This entry seeks, among 11 crystals of space group P2/m that contain sulfur, one with a Young's modulus of 62.99 GPa, within 1.00 GPa. The Young's modulus is calculated for one candidate at a time with MACE-MPA-0+D3(BJ) in MACE 0.3.16.

Below, the formation energy of each candidate is given as found in earlier calculations.

| candidate | formation energy (eV/atom) |
|---|---|
| ZrHf2TiS8 | -1.594 |
| Bi4Te3S3 | -0.323 |
| TiPtSe2S2 | -0.752 |
| As4Te4SeS | -0.056 |
| PtSnS4 | -0.497 |
| HfSnSe2S2 | -0.952 |
| ZrSn3S8 | -0.802 |
| ZrHf2SnS8 | -1.371 |
| Bi4TeSe2S3 | -0.393 |
| ZrPtS4 | -0.921 |
| Bi2SeS2 | -0.480 |

For crystals of space group P2/m that contain sulfur, earlier results show that the Young's modulus is mostly lower where the formation energy is higher. This rule guides which candidate comes next.

The search opens with ZrPtS4, whose Young's modulus comes out as 56.45 GPa. Since the result falls short of the target, ZrHf2SnS8 follows, its formation energy being lower at -1.371 eV/atom. The result is 63.03 GPa. With this result, the crystal sought has been found, and the search stops after two runs.